Using PBE in VASP, we search for the pressure that gives CdPbTeSe (R3m) a mean nearest-neighbour distance of 2.9096 Å, within 0.0060 Å. The settings available for the runs were 0, 2, 4, 6 and 8 GPa, and no others.

Our first run is at 4 GPa, and it comes out at 2.9360 Å. The value so far is too high. Since pressure usually brings the atoms closer together, the next setting should lie on the side that corrects this, so we try 6 GPa, which gives 2.9079 Å. With this result inside the tolerance, we can stop the search.